Target: a volume per atom of 39.156 Å³ for Cs4SnS4 (P-43m), with a tolerance of 0.100 Å³. The setting to vary is the biaxial strain in the (001) plane, and the calculations use PBEsol in SIESTA 5.4.2. The settings available for the runs are 0, +1.2, +2.4 and +3.6 %, and no others.

At +1.2 %, the first result is 37.855 Å³.

Our value is too low, and stretching a crystal usually gives it more volume. The search therefore moves to +3.6 %, where we get 39.182 Å³.

That is within the tolerance, and the search ends after two runs.